## Selection of a crystal with a target maximum zone-centre phonon frequency without LO shift from crystals that contain bromine

The aim is to identify which of 14 crystals that contain bromine has a maximum zone-centre phonon frequency without LO shift of 753.1 cm⁻¹ within 20.0 cm⁻¹. Candidates are calculated one after another with PBE in the unnamed plane-wave code. The volume per atom of each candidate, known from earlier calculations, is listed below.

| candidate | volume per atom (Å³) |
|---|---|
| Li3AgBrCl3 (I4mm) | 20.4 |
| Cs4NbBiBr12 (R-3m) | 41.7 |
| Ag3HBr2 (P-3m1) | 19.7 |
| Cs2Rb2BrCl3 (P4mm) | 35.9 |
| CsSnBr3 (cubic perovskite) | 41.3 |
| BiSb2I2Br (P2_1) | 38.3 |
| Hg2BiBr (R-3m) | 31.3 |
| Cs2IBr (R-3m) | 55.3 |
| K2SnPbBr6 (P4/mmm) | 41.6 |
| KBrO3 (R3m) | 18.7 |
| InTlBrCl (P4mm) | 31.6 |
| Hg2AsBr (R-3m) | 26.6 |
| CsGaBrF2 (Imm2) | 30.4 |
| Cr2Br5 (C2/c) | 27.7 |

For crystals that contain bromine, it is known from earlier results that a larger volume per atom is mostly accompanied by a lower maximum zone-centre phonon frequency without LO shift. This trend is used to select the next candidate.

The first candidate is Li3AgBrCl3, for which a maximum zone-centre phonon frequency without LO shift of 288.2 cm⁻¹ is obtained. The last result falls short of the target. A candidate with a smaller volume per atom is therefore calculated: KBrO3 (18.7 Å³), which yields 764.1 cm⁻¹. For KBrO3, the calculated value of 764.1 cm⁻¹ is sufficiently close to the target, so no further candidates are needed.